Selecting from crystals of space group Cmcm that contain oxygen by band gap

The task is to find, among 8 crystals of space group Cmcm that contain oxygen, a crystal with a band gap of 3.646 eV within 0.090 eV. We use SCAN in GPAW 26.7.0 and treat the candidates one by one. The geometries rest on PBEsol, with which we relax each crystal before the calculations reported here.

Each candidate comes with a known mean atomic mass, listed here.

```
candidate  mean atomic mass (u)
CsLiO                     51.95
Y3TaO7                    50.88
CsCuO                     70.82
TaInO4                    59.96
CsAuO                    115.29
CsAgO                     85.59
LiTaO3                    47.18
VInO4                     38.29
```

The choice of the next candidate follows a trend seen in earlier results for crystals of space group Cmcm that contain oxygen: a higher mean atomic mass mostly comes with a smaller band gap. For CsCuO, our first candidate, the calculation yields 1.357 eV. We are below the target and move to VInO4, whose mean atomic mass of 38.29 u is lower. This gives 3.562 eV. With this crystal the search reaches its goal. It takes two runs in all.